Goal: the strain along [001] under uniaxial stress that brings the volume per atom of ThTi2O6 (C2/m) to 13.064 Å³, within 0.010 Å³. Each run is a calculation with r2SCAN in the unnamed plane-wave code. For reference, the settings that can be run are 0, +1, +2 and +3 %. Values in between cannot be computed directly.

I start at 0 %, which gives 12.890 Å³.
The value so far is too low. Since stretching a crystal usually gives it more volume, the next run moves to +2 %, which gives 13.030 Å³.
Still short of the target in the same direction. The run at +3 % gives 13.102 Å³.
The available settings do not allow a result within the tolerance of the target. The two neighbours +2 % and +3 % bracket the target of 13.064 Å³, but both miss it. The better of them is +2 %, with 13.030 Å³. Drawing a straight line between their results, the target is reached at about +2.5 %.